The question is at which biaxial strain in the (0001) plane the in-plane stress of WSe2 (P6_3/mmc) reaches 6.182 GPa, within 0.700 GPa. We answer it with MACE-MPA-0+D3(BJ) calculations in MACE 0.3.16. The available runs are at -3, -1.5, +1.5 and +3 % only.

The first calculation is at −3 %, and it gives −7.418 GPa. The current value is too low, and more stretching needs more tensile stress. So the next run uses +1.5 %. The result is 3.053 GPa. The linear estimate from the last two runs is about +2.8 %. The nearest setting we can use is +3 %: 5.854 GPa. This is close enough to 6.182 GPa, within the tolerance. The search ends after three runs.